A search is made among 11 crystals that contain germanium for a volume per atom of 13.710 Å³, within 0.200 Å³. One candidate at a time is calculated, with PET-OMat-S in UPET 0.3.1.

Known in advance for all candidates is the mean atomic mass, given in the following table.

| candidate | structure | mean atomic mass (u) |
|---|---|---|
| W2Mo2Si7Ge | P4mm | 69 |
| NiPd5Si2Ge | Amm2 | 80 |
| FePdSiGe | P2_1 | 66 |
| TiGe | rock salt | 60 |
| CoPdGe2 | Pmc2_1 | 78 |
| TaNbGe | I4/mmm | 115 |
| GeSnC12 | R3m | 24 |
| HfGeO4 | I-4m2 | 53 |
| GeSnN2 | I-42d | 55 |
| BeCu2GeTeSe3 | P1 | 72 |
| Cd3Ni4Ge3 | P2/m | 79 |

Previous results for crystals that contain germanium indicate that a higher mean atomic mass mostly comes with a larger volume per atom. Candidates were chosen with this in mind.

The search starts with Cd3Ni4Ge3, for which a volume per atom of 16.076 Å³ is obtained. Too high. Next comes FePdSiGe, whose mean atomic mass is lower (66 u). Result: 13.446 Å³. From a straight line through the two latest results, a mean atomic mass of about 67 u is expected to meet the target. W2Mo2Si7Ge, with 69 u, is nearest among the remaining ones. Result: 13.835 Å³. With this, a crystal matching the target of 13.710 Å³ is identified. The search ends here.